Target: a minimum direct gap of 1.764 eV, within 0.070 eV. Candidates: 8 crystals of space group Cmm2. I calculate them one by one with PBEsol, in SIESTA 5.4.2. Before computing the values, I relaxed the structures with r2SCAN.

The mean atomic mass is known in advance for all candidates:

| candidate | mean atomic mass (u) |
|---|---|
| Ba3ZrTi2O9 | 50 |
| Hf2SiGeO8 | 49 |
| Mg2Sb3AsO12 | 38 |
| Mg2TaSb3O12 | 44 |
| ZrHf2SiO8 | 50 |
| Mg2BiSb3O12 | 45 |
| Hf2SiSnO8 | 53 |
| Hf2TiSiO8 | 47 |

Earlier results for crystals of space group Cmm2 show that those with a higher mean atomic mass mostly have a larger minimum direct gap. I use this to choose candidates.

Mg2Sb3AsO12 comes first. It gives 0.914 eV.

Below target. The next choice is Mg2TaSb3O12, with a higher mean atomic mass of 44 u, giving 1.774 eV.

This is the crystal I was looking for.